### Finding the biaxial strain in the (010) plane at which GaInSbAs (Pmm2) reaches a target density

For GaInSbAs (Pmm2), we look for the biaxial strain in the (010) plane that gives a density of 5.222 g/cm³ within 0.010 g/cm³. Each run is a calculation with PET-OMat-S in UPET 0.3.1. Calculations can be carried out only at the following settings: -1.5, -0.75, 0, +0.75 and +1.5 %.

The first run, at 0 %, gives 5.300 g/cm³. The value obtained so far is too high. Since stretching a crystal usually lowers its density, the next run uses +0.75 %, which gives 5.245 g/cm³.

The last step went in the right direction but not far enough, so the next run is made further on, at +1.5 %. It gives 5.189 g/cm³. No available setting meets the tolerance. The target of 5.222 g/cm³ falls between the results for the neighbouring settings +0.75 % and +1.5 %, and the closest result is that of +0.75 %, namely 5.245 g/cm³. Linear interpolation between the two places the target at about +1.06 %.